The task is to find the pressure at which AlGa6Sb7 (Imm2) has an effective electron mass of 0.035 mₑ, to within 0.004 mₑ. The calculations use LAK in VASP. The calculations can be set up for the following settings and no others: 0, 1.5, 3 and 6 GPa.

We start at 0 GPa and obtain 0.022 mₑ. The first result, taken at an end of the range, was too low. This leaves only one direction open. Running with 3 GPa gives 0.044 mₑ. The last two runs define a line that meets the target near 1.8 GPa. Running at 1.5 GPa, the nearest setting, gives 0.034 mₑ. The result lies within the tolerance, and the target of 0.035 mₑ is met after three runs.